A target minimum direct gap among crystals of space group Pm

This search goes through 13 crystals of space group Pm for a minimum direct gap of 2.348 eV, within 0.100 eV. PBEsol calculations in the unnamed plane-wave code treat one candidate at a time. Below is the formation energy for each candidate, as found in earlier calculations.

```
candidate     formation energy (eV/atom)
MgZnCd2S4                        −0.8689
HfSi4GeN8                        −0.9927
TiSi2Ge3N8                       −0.6841
Cs2Ag4IBrCl4                     −0.9668
Ba4ClF7                          −3.6620
La2LuYO6                         −3.5049
Al2Ga4As3P3                      −0.3998
Si7PbC8                           0.0412
TiSi4GeN8                        −1.0324
Ta3Al3N8                         −1.0410
ScAl2GaN4                        −1.2537
ZrHfSi4N8                        −1.1499
WSnO5                            −1.8344
```

For crystals of space group Pm, earlier results link a higher formation energy to a smaller minimum direct gap in most cases, which helps pick the next candidate. HfSi4GeN8 comes first. Its minimum direct gap is 2.887 eV. Above the target. TiSi2Ge3N8 has a higher formation energy, −0.6841 eV/atom, and gives 2.311 eV. That matches 2.348 eV within the tolerance. The search stops after two runs.